The task: find, among 13 crystals that contain gallium, a crystal whose formation energy comes within 0.0600 eV/atom of -0.3799 eV/atom. MACE computes one candidate after the other with MACE-MPA-0. Earlier work has calculated the volume per atom for all candidates. The table lists them.

| candidate | volume per atom (Å³) |
|---|---|
| ZnGa2In2CuO8 (Pm) | 12.1 |
| Ga4SbAs3 (P-43m) | 25.1 |
| Ti2GaAgO6 (P4/mmm) | 11.5 |
| AlGa2InAs4 (Cm) | 25.2 |
| Al2GaN3 (Immm) | 8.8 |
| Al2GaSb2As (Cm) | 27.5 |
| Ga6AsP5 (P3m1) | 21.3 |
| GaCu (P3m1) | 14.5 |
| Ga3InN4 (P-6m2) | 12.5 |
| GaBAsN (P3m1) | 13.2 |
| GaInTe3 (R3c) | 30.5 |
| Ga3BiAs2 (I-4m2) | 26.6 |
| Ga4Sb3As (P-43m) | 28.3 |

Earlier results for crystals that contain gallium show that those with a larger volume per atom mostly have a higher formation energy as well. This trend guides the choice of candidates.

1. For Ga4Sb3As, the first candidate, the calculation returns -0.1928 eV/atom.
2. Since the value lies above the target, we choose Ga3BiAs2 for its smaller volume per atom, 26.6 Å³. Its result is -0.1973 eV/atom.
3. That is too high, so we pick a crystal with a smaller volume per atom: Ga4SbAs3, with 25.1 Å³. It gives -0.2823 eV/atom.
4. Too high. We turn to Ga6AsP5, whose volume per atom is smaller at 21.3 Å³, and obtain -0.4161 eV/atom.

That matches the target of -0.3799 eV/atom, and the search ends after four runs.